Among 12 crystals of space group Cm, a crystal with a transverse speed of sound of 1.938 km/s, within 0.090 km/s, is sought. Candidates are calculated one after the other with PET-OMAD-S in UPET 0.3.1.

For each candidate, the volume per atom has been determined in earlier calculations. These values are collected in the table below.

| candidate | volume per atom (Å³) |
|---|---|
| Si9SnC2 | 16.661 |
| TaSi3Ge2C2 | 14.170 |
| Si9Ge2Sn | 21.442 |
| Ba2Mg4Bi3As | 31.621 |
| Al3In2SbAs4 | 26.058 |
| Zr2VWN4 | 10.677 |
| Nb3V3CN5 | 9.506 |
| ZnCd2Hg2S5 | 23.709 |
| Zn6Se5S | 21.811 |
| Al2In4PN5 | 15.018 |
| Cd4SeS3 | 25.568 |
| Mg5HgSe2S4 | 24.085 |

Among crystals of space group Cm, a larger volume per atom has mostly been found together with a lower transverse speed of sound in earlier results. The choice of the next candidate is guided by this.

1. A first calculation was made for Si9SnC2, giving 2.721 km/s.
2. The last result lies above the target, which points to a crystal with a larger volume per atom. Zn6Se5S, at 21.811 Å³, produces 2.360 km/s.
3. A linear estimate from the last two results places the target near a volume per atom of 27.831 Å³. The closest remaining candidate is Al3In2SbAs4, at 26.058 Å³, for which 2.479 km/s was obtained.
4. With Al3In2SbAs4, the result moved in the wrong direction, contrary to the rule of thumb. The volume per atom alone is evidently not decisive, and the search was carried on. Since the result was too high, Ba2Mg4Bi3As was chosen next for its larger volume per atom of 31.621 Å³. A value of 1.958 km/s was obtained.

This is the crystal that was looked for, and no further candidates are examined. In total, four runs were required.